Which share of Ba replaced by Sr brings the volume per atom of BaAlGeH (P3m1) to 19.2 Å³, give or take 0.1 Å³? The answer comes from PBEsol calculations in VASP 6.6.1. The data set covers 0, 33.3, 66.7 and 100 % and no intermediate settings.

The search opens with a run at 33.3 %, which gives 20.0 Å³. One run cannot show the direction, and this one came out too high. The next run, at 66.7 %, gives 19.4 Å³. Moving the same way, only further, the next run is at 100 % and gives 18.8 Å³. Although the target of 19.2 Å³ lies between the results for 66.7 % and 100 %, no available setting reaches it within the tolerance. These two settings are neighbours. The closest result belongs to 66.7 %, at 19.4 Å³, and interpolating linearly gives about 78 % for the target.